Using UPET 0.3.1 with PET-OMAD-S, we calculate the maximum zone-centre phonon frequency without LO shift of 11 crystals of space group I4/mmm, one at a time, looking for a value of 547 cm⁻¹ within 20 cm⁻¹.

Earlier calculations give the volume per atom of each candidate, as listed in the table below.

```
candidate  volume per atom (Å³)
Sc2PC2                    12.32
BaRu2As2                  20.81
HfTa2C3                   11.31
CaCo2Ge2                  15.60
Li4AsI                    21.92
BaAl4                     22.94
LuAg2                     19.72
Sc4GaN5                   10.85
SrRu2As2                  19.03
CaRu2As2                  17.74
Sr2TiO4                   13.37
```

In earlier results for crystals of space group I4/mmm, crystals with a larger volume per atom have usually had a lower maximum zone-centre phonon frequency without LO shift. The search makes use of this trend.

Our first candidate, BaAl4, gives 324 cm⁻¹. To bring the value up, we pick a crystal with a smaller volume per atom: SrRu2As2, at 19.03 Å³. This gives 276 cm⁻¹. The rule of thumb fails here: SrRu2As2 lies further from the target than before. The volume per atom is not all that counts, and the search continues. Since the value is too low, we try Sr2TiO4, whose volume per atom is smaller at 13.37 Å³. The result is 544 cm⁻¹. This crystal meets the requirement, so no further candidates need to be checked.